## Dependence of the lattice parameter b of In4As3P (Pmm2) on share of In replaced by Al

The question is which share of In replaced by Al brings the lattice parameter b of In4As3P (Pmm2) to 8.69 Å, within 0.03 Å. It is answered by PBE calculations carried out with VASP. Runs are available at 0, 25, 50, 75 and 100 % and at no intermediate or further settings.

A first run at 50 % results in 8.35 Å.

This is too low. Since one run does not show which direction to go, a second run is made at 25 %. It gives 8.50 Å.

Since the value moved toward the target but did not reach it, the next run is at 0 %, further in the same direction. It gives 8.69 Å.

This meets the target within the tolerance. The search stops here, with three runs made in total.